One of 12 crystals that contain titanium with a longitudinal speed of sound of 6.50 km/s, within a tolerance of 0.10 km/s, is sought. The candidates are calculated in turn with PET-MAD-S 1.6, using UPET 0.3.1.

The mean nearest-neighbour distance of each candidate is known from earlier calculations and is listed in the table below.

```
candidate    structure  mean nearest-neighbour distance (Å)
TiMoN2             R3m                               1.9483
Hf2Ti3C5          R-3m                               2.2246
TiAl6W            C2/m                               2.6794
TiTaCN          P4/mmm                               2.1803
Ti3TaC4          Pm-3m                               2.1879
Ti3NbSi2Ge2         Pm                               2.5688
TiNbB2          P4/mmm                               2.2829
TiNbMo2        Heusler                               2.7778
HfTiGe2           Amm2                               2.6429
MgTiB4            Immm                               1.9724
HfTiSiC         Pmc2_1                               2.2419
Ti2AlCu         I4/mmm                               2.7587
```

Earlier results for crystals that contain titanium show that those with a larger mean nearest-neighbour distance mostly have a lower longitudinal speed of sound. This is used to guide the choice of candidates.

The calculation is first performed for TiNbB2, yielding a longitudinal speed of sound of 8.03 km/s.

To lower the result, a crystal with a larger mean nearest-neighbour distance is required, and HfTiGe2, with 2.6429 Å, is selected. It gives 4.35 km/s.

This result is too low, so a crystal with a smaller mean nearest-neighbour distance is taken next: Ti3NbSi2Ge2, with a mean nearest-neighbour distance of 2.5688 Å. It gives 6.13 km/s.

After three runs, the search was ended without a match. On the basis of the results obtained and the rule that guided the search, the wanted crystal would be expected to have a mean nearest-neighbour distance between 2.2829 Å and 2.5688 Å, but none of the untried candidates falls in that interval. The closest result was obtained for Ti3NbSi2Ge2, with 6.13 km/s.